Finding a crystal with a specified band gap among crystals with the spinel structure

Among 8 crystals with the spinel structure, one with a band gap of 5.14 eV (within 0.20 eV) is sought. Candidates are calculated one after the other with mBJ in VASP. The crystal structures had been relaxed beforehand with PBE, a different method from the one used here. The following table lists the mean atomic mass of the candidates, which is known beforehand.

| candidate | mean atomic mass (u) |
|---|---|
| Zn2SnO4 | 45 |
| In2CdSe4 | 94 |
| Zn2PbO4 | 57 |
| Al2CdSe4 | 69 |
| ZnGa2O4 | 38 |
| MgGa2O4 | 33 |
| Na2WO4 | 42 |
| In2CdO4 | 58 |

Since earlier results for crystals with the spinel structure show that a smaller band gap is mostly found together with a higher mean atomic mass, the candidates were chosen accordingly.

ZnGa2O4 was calculated first and gives 4.35 eV.

To bring the result up, MgGa2O4 was tried, having a lower mean atomic mass of 33 u. It gives 5.20 eV.

With the target of 5.14 eV matched within tolerance, the search ends at this crystal after two runs.